The aim here is to find the biaxial strain in the (110) plane at which the in-plane stress of Rb4ZrSe4 (P-43m) reaches -0.563 GPa, to within 0.050 GPa. This was done with calculations using PBEsol in VASP. Because the available runs cover just -2, -1, +1 and +2 %, the question can only be answered to the resolution of these settings.

I started at +1 %, which gives 0.255 GPa. It is known that more stretching needs more tensile stress. As the result up to this point was too high, this pointed towards -2 %, which gave -0.574 GPa. This is close enough to -0.563 GPa to meet the tolerance, and so the search ended.